The aim is to find, among 11 crystals of four elements, one with a Young's modulus of 342.4 GPa, to within 10.0 GPa. Candidates are calculated one after another with MACE-MPA-0, using MACE.

The table below collects the volume per atom for every candidate, as found in earlier calculations.

\begin{tabular}{lrr}
\hline
candidate & structure & volume per atom (Å³) \\
\hline
BaCu2B2O6 & I4/mcm & 14.82 \\
HfSiN2O & Cm & 14.31 \\
ZrHfCN & P3m1 & 12.44 \\
Nb2MoCN2 & P-6m2 & 10.87 \\
SrMgPt6O8 & Pm-3 & 12.45 \\
Al3GaP2N2 & Pm & 15.21 \\
Ti4Ni4Si3Ge & Pm & 13.48 \\
Ba3ZrNb2O9 & P-3m1 & 14.68 \\
Nb2WCN2 & P3m1 & 10.74 \\
ZrZn4Sb2As2 & P4/mmm & 22.85 \\
Cd3Hg2Te3Se2 & R3m & 34.41 \\
\hline
\end{tabular}

Earlier results for crystals of four elements show that those with a larger volume per atom mostly have a lower Young's modulus. This guides the choice of the next candidate. Candidate 1 is Ba3ZrNb2O9. The calculation gives 186.7 GPa. The result is too low. We move to a crystal with a smaller volume per atom, Nb2MoCN2 (10.87 Å³), which gives 286.3 GPa. Below the target. Next is Nb2WCN2, with a volume per atom of 10.74 Å³, which is smaller. The calculation gives 346.2 GPa. Since this lies within the tolerance, the search ends with this crystal.